**Finding the share of Rb replaced by Na that gives Rb (bcc) the wanted density of states near the Fermi level**

Our question is this: which share of Rb replaced by Na brings the density of states near the Fermi level of Rb (bcc) to 0.85 states/eV per atom, to within 0.01 states/eV per atom? To find out, we run calculations with rSCAN in GPAW. Keep in mind that the structures were first relaxed with PBEsol, and only then were the values calculated with another method. One practical point before we go on: calculations can be done only at 0, 25, 50 and 75 %.

The calculation at 25 % comes first and gives 0.71 states/eV per atom. This value is below the target. With only one run, we cannot yet tell which direction helps, so we try 50 % next and get 0.59 states/eV per atom. Moving in this direction made things worse, so next we try 0 %, on the other side, and get 0.86 states/eV per atom. That is close enough to the target of 0.85 states/eV per atom, so the search stops here after three runs. An interpolation between the runs puts the exact value of 0.85 states/eV per atom at about 1.7 %.

To sum up, this table shows each run we made, in the same order as in the text.

<table>
<tr><th>share replaced (%)</th><th>DOS within 0.4 eV of the Fermi level (states/eV per atom)</th></tr>
<tr><td>25</td><td>0.71</td></tr>
<tr><td>50</td><td>0.59</td></tr>
<tr><td>0</td><td>0.86</td></tr>
</table>